The question here is at which share of Al replaced by In the lattice parameter b of Al3GaO6 (Cm) reaches 3.0925 Å, within 0.0200 Å. It is answered with PBE calculations in Quantum ESPRESSO. Calculations for this entry are available only at 0, 33.3, 66.7 and 100 %.

The opening run is made at 66.7 % and comes out at 3.1622 Å. Since the result is too high and one run cannot indicate the direction, 0 % is tried next, with the result 2.9691 Å.

Taking a straight line through the previous two runs, the target falls at about 43 %, and the closest setting that can be used, 33.3 %, produces 3.0546 Å. This search does not end in a match. The results for the neighbouring settings 33.3 % and 66.7 % lie on either side of the target of 3.0925 Å, each outside the tolerance. The nearer is 33.3 % at 3.0546 Å. By linear interpolation, the target corresponds to about 45 %.